# Setting the band gap of AgBiSe2 (R-3m) by strain along [0001] under uniaxial stress

For AgBiSe2 (R-3m), the strain along [0001] under uniaxial stress is varied until the band gap lies within 0.01 eV of 0.83 eV. The band gap at each setting is calculated with HSE06@PBE in GPAW. Lattice parameters and atomic positions were fixed at the values from a PBE relaxation. Runs are available only at -1.5, 0, +1.5 and +3 %.

The first run, at 0 %, gives 0.75 eV. Since the result lies below the target and the direction of change is not yet known, a second run follows at +1.5 %: 0.83 eV. The search is complete after two runs, since this value is within the tolerance.